Which of 8 crystals that contain indium has an estimated Vickers hardness of 3.7 GPa, within 0.2 GPa? We calculate the estimated Vickers hardness for one candidate at a time with SevenNet-0+D3(BJ) in SevenNet. Previous calculations provide the bulk modulus of each candidate. The table lists them.

```
candidate     structure  bulk modulus (GPa)
In5Sb4As           Imm2                  43
AlGa2InSbAs3       P3m1                  54
Al2InP3            Imm2                  86
InN            wurtzite                 119
AlGa3In2P6         P3m1                  75
AlGa3In2N6         P3m1                 169
Al2InSb3           Imm2                  50
Al2InAs3           Imm2                  63
```

Earlier results for crystals that contain indium suggest a rule. Those with a higher bulk modulus mostly show a higher estimated Vickers hardness, and this steers the choice.

The search begins with InN, which gives 7.1 GPa.

We need a lower value and therefore a lower bulk modulus. The next candidate, AlGa3In2P6 (75 GPa), yields 4.0 GPa.

Drawing a straight line through the last two results gives a bulk modulus of about 71 GPa for the target. Next, then, is Al2InAs3 (63 GPa), with 3.7 GPa.

The result matches the target of 3.7 GPa, so this is the crystal sought. The search ends after three runs.